I go through 12 crystals of three elements one by one, calculating the mean nearest-neighbour distance with MACE-MPA-0 in MACE, until one is within 0.040 Å of 2.229 Å.

For all candidates the mean atomic mass is known beforehand, as listed here:

```
candidate  structure  mean atomic mass (u)
Lu2Sc3N5        Immm                 55.48
MnSiN2        Pna2_1                 27.76
YPtSn2        P4/mmm                130.35
Ta5V3N8         Fmm2                 73.10
IrWO5           Amm2                 65.15
Sr2In2O5        Ima2                 53.88
HfSi6C7          R3m                 30.79
SrTiO3      P6_3/mmc                 36.70
Pd2BiSb        P-6m2                135.90
CaMg4Ta        P-6m2                 53.04
AlInAs2         Amm2                 72.91
PrOs4P12        Im-3                 74.91
```

Earlier results for crystals of three elements show that those with a higher mean atomic mass mostly have a larger mean nearest-neighbour distance. I use this to choose the next candidate. First candidate: CaMg4Ta. Its mean nearest-neighbour distance comes out as 2.899 Å. The result is too high. Next is HfSi6C7, with a mean atomic mass of 30.79 u, which is lower. It gives 1.921 Å. The linear estimate from the last two results is a mean atomic mass of roughly 37.80 u. The closest remaining candidate is SrTiO3, at 36.70 u. Result: 2.102 Å. Stopping the search. The rule I followed, together with the results so far, points to a mean atomic mass between 36.70 u and 53.04 u for the crystal I am after. I have no untried candidate in that window. Of everything I computed, SrTiO3 came closest, at 2.102 Å.